Calculations with r2SCAN in VASP were made, one candidate at a time, to find which of 11 crystals that contain hafnium reached an effective electron mass of 0.772 mₑ, within 0.020 mₑ.

Before the search, the band gap of every candidate was available from earlier work, and these values were tabulated as follows.

| candidate | structure | band gap (eV) |
|---|---|---|
| HfTi2Pb3O9 | P4/mmm | 1.96 |
| HfTi3O8 | C222 | 2.70 |
| HfC | zinc blende | 0.57 |
| Hf2SiGeO8 | Cmm2 | 3.45 |
| Zr3HfO8 | R-3m | 3.91 |
| BaHfTi2O7 | Imma | 3.00 |
| CaHf2O5 | Cmcm | 5.39 |
| Zr3HfS8 | Amm2 | 1.17 |
| BaSrHfTiO6 | Pmm2 | 2.96 |
| HfSi2O6 | C222 | 5.53 |
| ZrHfPb2O6 | I4mm | 2.65 |

Previous results for crystals that contain hafnium indicated that the band gap and the effective electron mass mostly rose together, with a larger band gap usually meaning a larger effective electron mass. This informed the selection. First, BaHfTi2O7 was calculated, with a result of 0.952 mₑ. This was too high, so a crystal with a smaller band gap was tried next: HfTi2Pb3O9, with a band gap of 1.96 eV. It gave 0.763 mₑ. This crystal therefore matched the target of 0.772 mₑ, and the search was complete after two runs.